You wanted to know what biaxial strain in the (0001) plane brings the density of MgHgS2 (R3m) to 5.10 g/cm³, give or take 0.02 g/cm³. I ran PBEsol calculations in VASP to find out. I should mention that I'm limited to -3, -1.5, 0, +1.5 and +3 %, and runs at any other setting aren't possible.

A first calculation at +1.5 % came out at 4.93 g/cm³. Because stretching a crystal usually lowers its density, a value that is too low tells you which side of the range to search. I therefore went to 0 % and got 5.01 g/cm³. Fitting a straight line to the last two runs points to about -1.7 %. The run at -1.5 %, as close to that as the settings allow, gave 5.09 g/cm³. That falls within the tolerance, so no further runs were needed.

Below is a summary of each run mentioned above, kept in the order I ran them.

```
strain (%),density (g/cm³)
1.5,4.93
0,5.01
-1.5,5.09
```